## Finding the thickness of a film with (100) faces that gives Rb2SiI5Br (I4mm) the wanted electron affinity

I am looking for the thickness of a film with (100) faces at which the electron affinity of Rb2SiI5Br (I4mm) comes to 4.959 eV (within 0.040 eV), using r2SCAN in VASP 6.6.1. I can only run calculations at the following settings: 3.9, 7.9, 11.8 and 15.8 Å.

My first calculation was at 3.9 Å. The result is 4.477 eV.

First run: extreme setting, value too low. Remaining settings lie on one side. Run at 7.9 Å gives 4.950 eV. With that, the target of 4.959 eV is met within the tolerance, after two runs in total.